# Search for a wanted density of states near the Fermi level among crystals that contain indium

The goal is a density of states near the Fermi level of 0.11 states/eV per atom, within 0.01 states/eV per atom, and the candidates are 11 crystals that contain indium. Calculations with vdW-DF-cx in SIESTA are done for one candidate at a time. The structures used here come from an earlier relaxation with r2SCAN. For each candidate, the mean atomic mass is already known and is given in the following table.

| candidate | structure | mean atomic mass (u) |
|---|---|---|
| AlGaInAs3 | I4mm | 72.7 |
| AlGaInP3 | I4mm | 50.7 |
| Sc2InB2N5 | Immm | 29.6 |
| In3BP2N2 | P-4m2 | 55.7 |
| In2GeTe2S2 | I-4m2 | 88.8 |
| LuInN2 | P4/mmm | 79.5 |
| InCu3Ag2Sn2 | Pm | 94.8 |
| In2Ag | I4/mcm | 112.5 |
| AlGaInSb3 | I4mm | 96.1 |
| GaIn3P4 | I-43m | 67.3 |
| LaInN2 | P4/mmm | 70.4 |

For crystals that contain indium, earlier results indicate that the density of states near the Fermi level is mostly higher where the mean atomic mass is higher. The choice of candidates follows this trend. The first candidate is AlGaInAs3, and its density of states near the Fermi level comes out at 0.33 states/eV per atom. This is too high, so the next candidate has a lower mean atomic mass: Sc2InB2N5, whose mean atomic mass is 29.6 u. It gives 0.11 states/eV per atom. This crystal meets the requirement, and the search ends here.